At which pressure does the change in volume per atom of CuRh2Se4 (spinel) reach -7.59 %, within 0.40 %? Calculations with r2SCAN in VASP answer this. Runs are possible only at 5, 10, 15 and 20 GPa.

First run: 15 GPa. Result: -10.60 %. This is below the target. With only one run, the direction is unclear. So we also run at 20 GPa. The result is -13.00 %. Draw a straight line through the last two results. It meets the target near 8.7 GPa. So the next run is at 10 GPa, which gives -7.77 %. The value lies within the tolerance, so we stop.